Target: Fermi velocity = 2.63 ×10⁵ m/s ± 0.20 ×10⁵ m/s. Candidates: 11 crystals of the Cu3Au type. Method: PBE in CP2K, one candidate per run. All calculations use structures previously relaxed with PBEsol. Values of mean atomic mass, already known for all candidates, are as follows.

```json
[
  {"candidate": "Zr3Si", "mean atomic mass (u)": 75},
  {"candidate": "CuAu3", "mean atomic mass (u)": 164},
  {"candidate": "ScZr3", "mean atomic mass (u)": 80},
  {"candidate": "Ni3Pt", "mean atomic mass (u)": 93},
  {"candidate": "Cd3Pd", "mean atomic mass (u)": 111},
  {"candidate": "FePd3", "mean atomic mass (u)": 94},
  {"candidate": "HfIr3", "mean atomic mass (u)": 189},
  {"candidate": "Zr3Hf", "mean atomic mass (u)": 113},
  {"candidate": "Zr3Al", "mean atomic mass (u)": 75},
  {"candidate": "GaFe3", "mean atomic mass (u)": 59},
  {"candidate": "TiPd3", "mean atomic mass (u)": 92}
]
```

Rule from earlier results, limited to crystals of the Cu3Au type: a higher mean atomic mass mostly goes with a higher Fermi velocity. This rule guides the choice.

Run 1: CuAu3, 8.14 ×10⁵ m/s. The value is above the target, which calls for a lower mean atomic mass. TiPd3, at 92 u, gives 2.60 ×10⁵ m/s. This is the crystal sought. The search is complete after two runs.